## Tuning the electron affinity of CdS (zinc blende) by thickness of a film with (110) faces

A series of WC calculations in SIESTA was undertaken to establish the thickness of a film with (110) faces at which the electron affinity of CdS (zinc blende) lies within 0.040 eV of 4.086 eV. Calculations can be carried out only at the following settings: 4.1, 8.3, 12.4 and 16.5 Å.

The initial run was made at 4.1 Å and produced 3.580 eV. The starting setting was the most extreme one available. Its value fell short of the target. Settings on the far side do not exist, so the search moved the other way. With 12.4 Å, the value is 4.296 eV. Since the target falls between the values obtained at 4.1 Å and 12.4 Å, an intermediate setting, 8.3 Å, was chosen next. The result was 4.114 eV. The tolerance is met, and the search is accordingly closed.